Which of the 15 crystals of space group C2/m has an effective electron mass within 0.060 mₑ of 0.334 mₑ? I calculated the candidates in turn with PBEsol, using VASP 6.6.1.

Listed here is the band gap of each candidate, as obtained in earlier calculations.

| candidate | band gap (eV) |
|---|---|
| Y2Ge2O7 | 4.0 |
| Sr2CdTeO6 | 1.8 |
| Mg2Zn2SiSnO8 | 1.9 |
| Zn3As2S2Cl8 | 2.4 |
| Li2LaAlO4 | 2.7 |
| Cs2LiGaH4F2 | 2.3 |
| K2BrCl | 4.5 |
| SiGe2Sn3N8 | 1.1 |
| Li2CO3 | 4.4 |
| ScGaIn4N6 | 0.5 |
| Ba4Cu2P3Cl3 | 0.3 |
| Mg2Si2GeO8 | 3.3 |
| Hf2Al2O7 | 3.4 |
| Be3CdF8 | 5.2 |
| Ca2TaBiO6 | 2.2 |

As a guide, earlier results for crystals of space group C2/m suggest that a larger band gap usually goes with a larger effective electron mass, and candidates are chosen on that basis.

The calculation for ScGaIn4N6, the first candidate, gives 0.102 mₑ.

That is too low, so the next candidate should have a larger band gap: SiGe2Sn3N8, at 1.1 eV. It gave 0.155 mₑ.

A linear estimate from the last two results points to a band gap near 3.1 eV. The closest remaining candidate is Mg2Si2GeO8, at 3.3 eV, which gives 0.417 mₑ.

Draw a straight line through the last two points. It reaches the target at a band gap of roughly 2.6 eV. Li2LaAlO4, at 2.7 eV, is the closest match left. It gives 0.511 mₑ.

Contrary to the expected trend, Li2LaAlO4 took the result further from the target. The band gap alone does not decide the outcome. Since the result is above the target, I chose a crystal with a smaller band gap, namely Cs2LiGaH4F2 (2.3 eV), which gave 0.579 mₑ.

The result for Cs2LiGaH4F2 moved away from the target, against the rule of thumb, so the band gap is evidently not all that counts. Since the result is above the target, I chose a crystal with a smaller band gap, namely Sr2CdTeO6 (1.8 eV), which gave 0.377 mₑ.

This crystal is accordingly the one that was being looked for, and no further candidates need to be examined.